We want the strain normal to the plane of GaInN2 (P3m1) to come to 1.140 %, within 0.100 %, by changing the biaxial strain in the (0001) plane. Calculations with PBEsol in VASP 6.6.1 show when it does. Only the settings -2, -1, +1 and +2 % are available for runs.

The search begins at +2 %, which gives -1.200 %.
Because a crystal that is stretched in a plane usually gets thinner across it, a value that is too low points to -1 %. That run gives 0.593 %.
From the last two runs, a linear estimate puts the target at about -1.9 %. At -2 %, the nearest available setting, the result is 1.185 %.
That is close enough to 1.140 %, so we stop.

For reference, the table gives every run in the order in which it was done.

```
strain (%),normal strain (%)
2,-1.200
-1,0.593
-2,1.185
```